Among 9 crystals of the CdI2 type, we look for one with a minimum direct gap of 1.9 eV, to within 0.2 eV. Calculations use r2SCAN+rVV10 in the unnamed plane-wave code, one candidate per run. We start from the mean nearest-neighbour distance of each candidate, known from earlier calculations:

```
candidate  mean nearest-neighbour distance (Å)
HfS2                                     2.542
SiS2                                     2.305
ZrSe2                                    2.692
HfO2                                     2.096
HfSe2                                    2.669
SiSe2                                    2.464
CdI2                                     2.995
SnS2                                     2.571
SiO2                                     1.786
```

Earlier results for crystals of the CdI2 type point to a trend. A larger mean nearest-neighbour distance mostly comes with a smaller minimum direct gap, so we pick candidates accordingly.

The calculation for SnS2, our first candidate, gives a minimum direct gap of 2.2 eV. The value is above the target. A larger mean nearest-neighbour distance is therefore sought, and HfSe2 (2.669 Å) is calculated next, giving 1.8 eV. This is the crystal we were looking for, so the search ends here.